# Screening crystals that contain caesium for a chosen volume per atom

We are looking among 10 crystals that contain caesium for one with a volume per atom of 33.8 Å³, give or take 0.8 Å³. Each candidate is calculated separately with PET-OMat-S in UPET. This table gives the known mean atomic mass for every candidate.

| candidate | structure | mean atomic mass (u) |
|---|---|---|
| CsRbSn2I6 | P4/mmm | 122 |
| CsAgMoS4 | F-43m | 66 |
| CsYMg8 | C2/m | 42 |
| Cs4NbBiI12 | R-3m | 131 |
| CsGeI2Br | Fmmm | 108 |
| CsRbSn2Cl6 | P4/mmm | 67 |
| Cs2TiPCl | P-6m2 | 76 |
| CsLaSn2S6 | P4/mmm | 70 |
| Cs2ScInBrCl5 | I4mm | 68 |
| Cs2HgPdI6 | I4/mmm | 133 |

The choice follows a trend seen for crystals that contain caesium. Earlier results show that a higher mean atomic mass mostly comes with a larger volume per atom. Starting with CsLaSn2S6, we get 25.9 Å³. Too low, which points to a higher mean atomic mass. CsGeI2Br, at 108 u, gives 41.0 Å³. Above the target, so a lower mean atomic mass is next: Cs2TiPCl with 76 u. Result: 38.0 Å³. So here is where the search ends. Going by the results so far and the rule we searched with, the crystal we want should have a mean atomic mass between 70 u and 76 u. None of the untried candidates falls in that window. The closest we got was Cs2TiPCl, at 38.0 Å³.